At which biaxial strain in the (001) plane does the density of Fe5Co2 (Fmmm) reach 8.438 g/cm³, within 0.010 g/cm³? Calculations with PBEsol in VASP 6.6.1 answer this. Runs are possible at 0, +0.8, +1.6 and +2.4 % and at no other setting.

A first run is made at +2.4 %, and it gives 8.360 g/cm³. The value so far is too low. Since stretching a crystal usually lowers its density, the next setting to try is +1.6 %, which gives 8.440 g/cm³.

No more runs are needed, since this result is within the tolerance of the target. An interpolation between the runs places exactly 8.438 g/cm³ at about +1.620 %.